The question addressed by these HSE06@PBE calculations in GPAW is at which thickness of a film with (11-20) faces the band gap of MgZn3S4 (P3m1) equals 4.017 eV, within a tolerance of 0.010 eV. All crystals were first relaxed with PBEsol, and the calculations were then performed on the relaxed structures. Runs can be performed at 3.8, 5.7, 7.7 and 9.6 Å, and at no settings in between.

A first calculation at 5.7 Å returns 4.047 eV. The first value lies above the target, but with only one point the direction is unclear. A second run at 9.6 Å gives 3.929 eV. The runs at 5.7 Å and 9.6 Å lie on either side of the target, so 7.7 Å is calculated next. This gives 4.019 eV. This meets the target of 4.017 eV within the tolerance, so the search stops after three runs.